# Crystals of three elements: selection by minimum direct gap

Which of 12 crystals of three elements has a minimum direct gap of 6.95 eV, within 0.20 eV? The minimum direct gap is calculated with r2SCAN0 in VASP, one candidate at a time. The structures used were those relaxed previously with PBEsol, a separate method. The mean atomic mass is already known for each candidate and is listed below.

```
candidate          mean atomic mass (u)
LiAlO2 (Pna2_1)                    16.5
TiSiO4 (I4_1md)                    23.3
Sc3GaN4 (Cmmm)                     32.6
LiScO2 (I4_1/amd)                  21.0
Ga2InP3 (P3m1)                     57.9
HfSiO4 (I4_1md)                    45.1
YNbO4 (Pmn2_1)                     41.0
KMgSb (P4/nmm)                     61.7
MgMoO4 (Cmcm)                      30.7
CaTiO3 (Pnma)                      27.2
KCuO2 (Cmcm)                       33.7
HfTiO4 (P2_12_12)                  48.4
```

Earlier results for crystals of three elements show that those with a higher mean atomic mass mostly have a smaller minimum direct gap. This guides the choice of candidates. The calculation for KCuO2, the first candidate, gives a minimum direct gap of 4.34 eV. As the value is below the target, LiAlO2 is tried next, having a lower mean atomic mass (16.5 u). It yields 8.22 eV. By a linear estimate from the last two results, the target corresponds to a mean atomic mass of about 22.1 u. The nearest remaining candidate is LiScO2, at 21.0 u. It gives 6.93 eV. This lies within the tolerance of the target, and the crystal is the one looked for. The search ends after three runs.